### Finding the biaxial strain in the (001) plane that gives MgInNi2 (Heusler) the wanted in-plane stress

For MgInNi2 (Heusler), I'm looking for the biaxial strain in the (001) plane that gives an in-plane stress of 1.130 GPa ± 0.100 GPa, using PBE in GPAW. The settings we could run are -1.5, -0.75, +0.75 and +1.5 %. Nothing in between was computed.

Starting point -0.75 %, result -0.429 GPa. The value so far is too low. Since more stretching needs more tensile stress, the next run goes to +0.75 %, which gives 0.489 GPa. A straight line through the last two runs reaches the target at about +1.80 %. The nearest available setting is +1.5 %, which gives 1.063 GPa. Good enough. The search ends here, after three runs in total.